## Matching a wanted longitudinal speed of sound within crystals of three elements

Target: longitudinal speed of sound of 5.148 km/s ± 0.100 km/s among 15 crystals of three elements. Candidates are calculated one by one with PBEsol in Quantum ESPRESSO 7.5. The table lists the mean nearest-neighbour distance of each candidate, taken from earlier calculations.

| candidate | structure | mean nearest-neighbour distance (Å) |
|---|---|---|
| In3AsP2 | Imm2 | 2.5571 |
| Sc3GaPb | Pm-3m | 2.7049 |
| TiPdSn | half-Heusler | 2.6539 |
| ZnAlCo | half-Heusler | 2.4091 |
| Sr2SbF | P4/mmm | 2.7596 |
| NbRuP | half-Heusler | 2.5055 |
| AlIn4P5 | I-4m2 | 2.4929 |
| Ca3MgS4 | Pm-3m | 2.7698 |
| Ba2SeO | P4/mmm | 3.0788 |
| LiTlC | half-Heusler | 2.3903 |
| Al3NiRu2 | P-3m1 | 2.5170 |
| TiNb3H8 | Pm-3m | 1.9170 |
| NaMgSb | P4/nmm | 2.9761 |
| Hf2SiN4 | spinel | 1.9275 |
| Sc3ZrRu4 | Im-3m | 2.7535 |

For crystals of three elements, earlier results link mean nearest-neighbour distance and longitudinal speed of sound: where the mean nearest-neighbour distance is larger, the longitudinal speed of sound is mostly lower. This sets the order of the search.

The search starts at NbRuP, which gives a longitudinal speed of sound of 6.407 km/s. Too high, so a crystal with a larger mean nearest-neighbour distance is next: Sr2SbF (mean nearest-neighbour distance 2.7596 Å). It gives 4.158 km/s. A straight line through the last two results puts the target at a mean nearest-neighbour distance of about 2.6477 Å. Nearest remaining: TiPdSn (2.6539 Å), which gives 5.105 km/s. This crystal matches the target within the tolerance, which ends the search after three runs.